Calculations with PET-OMat-S in UPET locate the share of Al replaced by Ga at which the maximum zone-centre vibration frequency of Al2AsP (R3m) comes to 425.23 cm⁻¹, accepting a deviation of 4.00 cm⁻¹. We compute this quantity only at 0, 25, 50, 75 and 100 %.

At 25 %, the calculation yields 439.78 cm⁻¹. A second run at 75 % gives 423.43 cm⁻¹. It is needed because the first value is too high and one run does not show which way to move. This run satisfies the tolerance and completes the search.